### Lattice parameter c of Ge2Sn2TeSe3 (Pm) as a function of share of Se replaced by S

For Ge2Sn2TeSe3 (Pm), the lattice parameter c depends on share of Se replaced by S. Which value gives 11.344 Å, within 0.030 Å? rev-vdW-DF2 calculations in VASP 6.6.1 decide. The choice of settings is fixed. Calculations can be done at 0, 33.3, 66.7 and 100 %, and at no other values.

The first run, at 0 %, gives 11.417 Å. At the end of the range, the first run gave a value that is too high. That leaves settings on one side only. Next is 66.7 %, which gives 11.164 Å. The linear estimate from the last two runs is 19 %. Nearest to that is 33.3 %, which gives 11.344 Å. This is within the tolerance. The search ends.